Locating a prescribed ionisation energy within sheets that contain bismuth

Which of 11 sheets that contain bismuth has an ionisation energy of 7.46 eV, within 0.05 eV? The ionisation energy is calculated for one candidate at a time with PBE+D3(BJ) in Quantum ESPRESSO.

Earlier calculations give the mean nearest-neighbour distance of every candidate. These values are collected in the following table.

```
candidate                     form  mean nearest-neighbour distance (Å)
Bi2TeSe2   turned 180°, Se over Bi                                2.942
BiSbS3                    2 layers                                2.668
Bi4TeSe5              single layer                                2.913
Bi2Se3                    2 layers                                2.902
BiClO                     2 layers                                2.573
BiSbTe2S                  2 layers                                2.963
BiSbTeSe2             single layer                                2.899
BiSbI6                    2 layers                                3.044
Bi2Te2S                   2 layers                                3.007
InBiSe3                   2 layers                                2.772
BiIO                      3 layers                                2.692
```

Among sheets that contain bismuth, a larger mean nearest-neighbour distance has in earlier results mostly gone together with a lower ionisation energy. The search draws on this tendency. Starting with InBiSe3, we obtain 5.66 eV. This is too low, so a crystal with a smaller mean nearest-neighbour distance comes next. It is BiClO, with a mean nearest-neighbour distance of 2.573 Å, and it gives 7.47 eV. This lies within the tolerance. This crystal is the one that was sought.